### Matching a required volume per atom within a set of crystals of three elements

Target: a volume per atom of 31 Å³, within 1 Å³, among 10 crystals of three elements. Each candidate is calculated with PBE in VASP 6.6.1, one after the other. For all candidates, the mean atomic mass is known beforehand:

| candidate | structure | mean atomic mass (u) |
|---|---|---|
| Pb4TeSe3 | P1 | 149 |
| MgSn2N2 | R-3m | 58 |
| CaIn2As2 | P6_3/mmc | 84 |
| K2FeO3 | P6/mmm | 30 |
| Zn3AsN | Pm-3m | 57 |
| W2B2O | P-3m1 | 81 |
| Ti2SnS | P6_3/mmc | 62 |
| NbSnSe4 | C2/m | 88 |
| Mg3CdSe4 | P4/mmm | 63 |
| BiFeO3 | R3c | 63 |

Among crystals of three elements, a higher mean atomic mass mostly goes with a larger volume per atom, according to earlier results. This guides the choice of candidates.

1. Calculation of Mg3CdSe4 comes first and gives 22 Å³.
2. To raise the result, the search moves to a higher mean atomic mass, choosing NbSnSe4 (88 u). Its result is 28 Å³.
3. With the value too low, Pb4TeSe3 follows, with a higher mean atomic mass of 149 u. It yields 32 Å³.

This crystal is the one that was looked for, and the search ends after three runs.